# Matching a required mean nearest-neighbour distance within crystals of space group P-3

Which of 12 crystals of space group P-3 has a mean nearest-neighbour distance of 2.097 Å, to within 0.030 Å? Each candidate is calculated in turn with r2SCAN in VASP.

Each candidate's mean atomic mass is available beforehand and is given in the table.

\begin{tabular}{lr}
\hline
candidate & mean atomic mass (u) \\
\hline
K3NaTe2O6 & 40.96 \\
K3NaW2O6 & 50.33 \\
Cs3Bi2AsF18 & 51.40 \\
Tl2SnAs2S6 & 79.06 \\
K3NaSe2O6 & 32.85 \\
CsW3Cl9 & 77.19 \\
BaSr2Si6N2O12 & 30.48 \\
Cs3BiAs2F18 & 45.81 \\
ZnSiCl6 & 38.27 \\
Ba3Si6N2O12 & 34.80 \\
Li14P2N6O3 & 11.65 \\
KNa3Te2O6 & 38.27 \\
\hline
\end{tabular}

The choice is guided by earlier results for crystals of space group P-3: in these, the mean nearest-neighbour distance is mostly larger where the mean atomic mass is higher.

First, Tl2SnAs2S6 is calculated: 2.460 Å. As the result is too high, the search moves to a lower mean atomic mass, choosing K3NaW2O6 (50.33 u). This gives 2.092 Å. This is the crystal being sought, so the search ends here.